The aim is to find, among 10 crystals that contain tellurium, one with an effective hole mass of 0.36 mₑ (tolerance 0.01 mₑ). Each candidate is calculated in turn with LAK in VASP 6.6.1. Geometries come from an earlier relaxation with PBEsol.

Each candidate already has a calculated minimum direct gap from earlier work. These are the values:

```json
[
  {"candidate": "GaAgTe2", "structure": "I-42d", "minimum direct gap (eV)": 0.973},
  {"candidate": "BiSbTe2Se", "structure": "Cm", "minimum direct gap (eV)": 0.377},
  {"candidate": "MgZn2Te3", "structure": "Imm2", "minimum direct gap (eV)": 2.443},
  {"candidate": "Pb5Te2Se2S", "structure": "R3m", "minimum direct gap (eV)": 1.025},
  {"candidate": "ZnPbTe2", "structure": "P-4m2", "minimum direct gap (eV)": 1.673},
  {"candidate": "CdPb5Te6", "structure": "C2/m", "minimum direct gap (eV)": 1.395},
  {"candidate": "Zn5TeS4", "structure": "I-4m2", "minimum direct gap (eV)": 2.101},
  {"candidate": "CdPb3Te4", "structure": "R-3m", "minimum direct gap (eV)": 1.239},
  {"candidate": "Zn6TeS5", "structure": "P3m1", "minimum direct gap (eV)": 1.000},
  {"candidate": "Cd4Hg3Te6Se", "structure": "Cm", "minimum direct gap (eV)": 0.471}
]
```

Earlier results for crystals that contain tellurium show that those with a larger minimum direct gap mostly have a larger effective hole mass. That guides the choice here.

The calculated effective hole mass of CdPb5Te6, the first candidate, is 0.26 mₑ.

Too low, so next a crystal with a larger minimum direct gap: Zn5TeS4 (2.101 eV), which gives 0.47 mₑ.

Fitting a line through the last two results gives a minimum direct gap of roughly 1.731 eV. Of the remaining crystals, ZnPbTe2 comes closest with 1.673 eV, and gives 0.45 mₑ.

Result after three runs: no hit. Based on the values so far and the search rule, the crystal being sought should have a minimum direct gap between 1.395 eV and 1.673 eV, but none of the untried candidates falls in that range. Closest was ZnPbTe2 at 0.45 mₑ.